# Tuning the volume per atom of Co5Ir3 (Fmm2) by biaxial strain in the (100) plane

It is to be determined at which biaxial strain in the (100) plane the volume per atom of Co5Ir3 (Fmm2) reaches 11.76 Å³, within 0.02 Å³. This is answered by calculations with PBEsol in VASP. Calculations can be performed only at -3.6, -2.4, -1.2 and 0 %.

The search is started at 0 %, where 11.94 Å³ is found. The next setting is -2.4 %, since the value so far is too high and stretching a crystal usually gives it more volume. The run with -2.4 % returns 11.59 Å³. The last two runs are joined by a straight line, which meets the target at roughly -1.2 %. A run at -1.2 %, the nearest available setting, yields 11.75 Å³. This result is accepted as within the tolerance, and the search is concluded.

The table below lists each run described above, in the order of execution.

```
strain (%)  volume per atom (Å³)
0                          11.94
-2.4                       11.59
-1.2                       11.75
```